This search looks for the biaxial strain in the (001) plane that brings the electronic permittivity of CsCl (CsCl type) to 2.96, to within 0.01, using PBEsol calculations in Quantum ESPRESSO 7.5. The set of permitted settings is limited to -1.5, -0.75, 0, +0.75 and +1.5 %.

Starting at −0.75 %, the run returns 3.01. This is too high, and one run does not show which way to go. A second run at −1.5 % gives 3.03. The direction was wrong. A run at 0 %, on the opposite side, gives 2.98. The last two runs define a straight line that meets the target at about +0.60 %. The nearest possible setting, +0.75 %, yields 2.96. This is within the tolerance of the target, and the search ends after four runs.

The table below lists all runs described above, in the order in which they were made.

| strain (%) | electronic relative permittivity |
|---|---|
| −0.75 | 3.01 |
| −1.5 | 3.03 |
| 0 | 2.98 |
| 0.75 | 2.96 |